Of 11 crystals that contain oxygen, the one whose minimum direct gap equals 7.407 eV to within 0.100 eV is to be identified. Calculations are done singly, with HSE06 using Quantum ESPRESSO 7.5. All calculations start from geometries relaxed with PBEsol. As a guide, the mean atomic mass of each candidate is tabulated below.

```
candidate         mean atomic mass (u)
SiO2 (P4_12_12)                   20.0
SiO2 (I4_1/amd)                   20.0
HfZnO3 (R-3)                      58.4
K2MgC2O6 (R-3m)                   20.2
La4Ti3O12 (R-3)                   46.9
TiO2 (P6_222)                     26.6
LaScO3 (R-3c)                     46.4
AgCNO (R3m)                       37.5
LuScO3 (P3m1)                     53.6
La2YAu3O6 (C2/m)                  87.8
LaAlO3 (R-3c)                     42.8
```

Earlier results for crystals that contain oxygen show that those with a higher mean atomic mass mostly have a smaller minimum direct gap. This trend guides the choice of candidates here.

The search began with La2YAu3O6. Its minimum direct gap came out as 3.668 eV.

The result falls short of the target. The next candidate is therefore AgCNO, whose mean atomic mass is lower at 37.5 u. Its result was 3.181 eV.

The rule of thumb did not hold for AgCNO, whose result lies further from the target. The mean atomic mass alone is not decisive, so the search proceeds. As the value is too low, the search moved to a lower mean atomic mass, choosing SiO2 (P4_12_12) (20.0 u). The calculation gave 7.337 eV.

The result matches the target of 7.407 eV, so this is the crystal that was looked for. The search took three runs.